**Crystals of space group I-4: locating a crystal with a prescribed density**

From 13 crystals of space group I-4, a crystal with a density of 3.628 g/cm³, within 0.080 g/cm³, was sought. Each candidate was calculated individually with optB86b-vdW in VASP.

The mean atomic mass was already known for every candidate and is listed below.

\begin{tabular}{lr}
\hline
candidate & mean atomic mass (u) \\
\hline
Be2SiSnP4 & 36 \\
Cu2ZnSnS4 & 55 \\
AlGaInBiSb4 & 113 \\
LaYV2O8 & 38 \\
LiAgB2S4 & 33 \\
MgSi2GeN4 & 26 \\
LiAgB2O4 & 25 \\
Si2GeSnN4 & 38 \\
Al2GaInN4 & 37 \\
LiAgB2Te4 & 81 \\
LiAgB2Se4 & 57 \\
ZrHfV4H8 & 34 \\
BAsO4 & 25 \\
\hline
\end{tabular}

Among crystals of space group I-4, earlier results showed that the density was mostly higher where the mean atomic mass was higher, and candidates were chosen accordingly.

A first calculation for Cu2ZnSnS4 yielded a density of 4.560 g/cm³. As the last result was too high, the search moved to a lower mean atomic mass and took LiAgB2S4 (33 u), giving 3.560 g/cm³. This matched the target of 3.628 g/cm³ within the tolerance, so this crystal was the one being looked for.